**Screening crystals of space group P3m1 by density of states near the Fermi level**

To find a crystal with a density of states near the Fermi level of 0.65 states/eV per atom (within 0.03 states/eV per atom) among 12 crystals of space group P3m1, I ran PBEsol calculations in VASP 6.6.1, one candidate after another. For each candidate, the volume per atom is known from earlier work, and I've listed it below.

| candidate | volume per atom (Å³) |
|---|---|
| Co2Pd2SiGe | 12.71 |
| HfTeO | 19.41 |
| GaBSb2 | 22.87 |
| In2AgAu | 20.66 |
| Si2Pb | 25.93 |
| Co2NiPt | 11.88 |
| Mn3Cu2PtSb3 | 18.43 |
| FeCo8Ni | 10.41 |
| Co5Ni2Pt3 | 12.15 |
| EuZn2AsP | 19.78 |
| WMoSiGe | 15.09 |
| TaNbWC3 | 10.73 |

Within crystals of space group P3m1, earlier results point to a lower density of states near the Fermi level for those with a larger volume per atom in most cases, so I used that as a guide.

Co5Ni2Pt3 was calculated first and gave a density of states near the Fermi level of 0.95 states/eV per atom. Being above the target, this pointed towards a larger volume per atom, so I took Mn3Cu2PtSb3 next, with a volume per atom of 18.43 Å³, and got 0.40 states/eV per atom. Drawing a straight line through the two latest results gives about 15.58 Å³ for the volume per atom. WMoSiGe, at 15.09 Å³, is the nearest of the remaining crystals, and its result was 0.35 states/eV per atom. The value for WMoSiGe moved away from the target rather than towards it, a sign that the volume per atom alone doesn't decide things. With the result too low, I turned to Co2Pd2SiGe, which has a smaller volume per atom (12.71 Å³), and obtained 0.65 states/eV per atom. So this is the crystal in question, and the search ended after four runs.